Problem: among 16 crystals of two elements, find one with a minimum direct gap within 0.2 eV of 4.0 eV. Method: rSCAN, in GPAW, calculating one candidate after another. Before these calculations, the structures were relaxed with a different method, PBEsol.

To guide the search, we use the mean atomic mass of each candidate, which is already available:

| candidate | structure | mean atomic mass (u) |
|---|---|---|
| Si3N4 | P6_3/m | 20.0 |
| SiO2 | rutile | 20.0 |
| HfO2 | fluorite | 70.2 |
| RuSi | P2_13 | 64.6 |
| GeO2 | P3_221 | 34.9 |
| LiCl | rock salt | 21.2 |
| ZnO | wurtzite | 40.7 |
| SnO2 | Pa-3 | 50.2 |
| GaP | wurtzite | 50.3 |
| TiO2 | P3_121 | 26.6 |
| La2O3 | P-3m1 | 65.2 |
| BP | wurtzite | 20.9 |
| ZrC | P6_3mc | 51.6 |
| Al2O3 | R-3c | 20.4 |
| GaAs | wurtzite | 72.3 |
| GaP | zinc blende | 50.3 |

Since earlier results for crystals of two elements show the minimum direct gap mostly falling as the mean atomic mass rises, we choose candidates with this in mind. For the first candidate, ZrC, we obtain a minimum direct gap of 0.9 eV. Too low. We therefore choose TiO2, whose mean atomic mass is lower (26.6 u), and find 4.0 eV. This crystal meets the requirement, and we stop here after two runs.